For LaHO (Fddd), the pressure giving a band gap of 2.204 eV, within 0.010 eV, was sought. The runs used PBE in Quantum ESPRESSO 7.5. Runs were available for 0, 3, 6, 9 and 12 GPa, and only for these.

Starting at 0 GPa, the calculation returned 2.251 eV. The value from the first run was too high. That run had used an extreme setting, so all remaining settings lay on one side of it, and 3 GPa came next, giving 2.202 eV. With this the target of 2.204 eV was met within the tolerance, and the search stopped.